### Locating the wanted Fermi velocity among crystals of space group P3m1 that contain molybdenum

Which of 12 crystals of space group P3m1 that contain molybdenum has a Fermi velocity of 8.021 ×10⁵ m/s, within 0.090 ×10⁵ m/s? Candidates are calculated one at a time with r2SCAN in VASP. Each candidate's volume per atom, as obtained in earlier calculations, is given here.

| candidate | volume per atom (Å³) |
|---|---|
| CoCuMo2 | 13.80 |
| CoPtMo2 | 14.56 |
| TiMoCN | 10.30 |
| TiMoC | 12.58 |
| AlMoN2 | 11.13 |
| ZrMoCN | 11.71 |
| NbWMo | 16.42 |
| NiWMo | 14.33 |
| MoSiC2 | 11.56 |
| CoIrMo2 | 14.29 |
| WMoSiC | 12.50 |
| CoRuMo2 | 14.13 |

The choice is guided by earlier results for crystals of space group P3m1 that contain molybdenum: a larger volume per atom there mostly comes with a higher Fermi velocity.

The search starts with CoIrMo2, whose Fermi velocity comes out as 3.989 ×10⁵ m/s. Next, with a larger volume per atom: NbWMo (16.42 Å³), giving 8.023 ×10⁵ m/s. The crystal therefore meets the target 8.021 ×10⁵ m/s, which completes the search.